Among 11 crystals that contain silicon, the search looks for one with a minimum direct gap of 4.75 eV (within 0.20 eV). Each candidate is calculated separately with HSE06@PBE in GPAW 26.7.0. The geometries were not relaxed with the method used for the values here, but with PBE.

Below, the candidates are listed with their mean atomic mass, which did not need to be calculated for the search.

```
candidate                  mean atomic mass (u)
HfSiO4 (P-4m2)                            45.10
SiGe2SnO8 (Pmmm)                          35.00
Si3Ge13 (Cm)                              64.28
SiPbO3 (cubic perovskite)                 56.66
HfSi2O6 (C2)                              36.74
SiGe2PbO8 (P3)                            42.38
SiGe2SnO8 (P2/m)                          35.00
Y2Si2O7 (P2_1/c)                          31.45
HfSiC2 (R3m)                              57.65
SiGe3O8 (P3m1)                            31.16
Mg4SiSnO8 (C2/m)                          26.57
```

Among crystals that contain silicon, earlier results suggest that the minimum direct gap mostly falls as the mean atomic mass rises. The search uses this to choose the next candidate. The search begins with SiGe2SnO8 (Pmmm), which gives 2.97 eV. To bring the result up, the search picks a crystal with a lower mean atomic mass: Mg4SiSnO8 (26.57 u). It gives 4.67 eV. This crystal meets the target of 4.75 eV, which ends the search.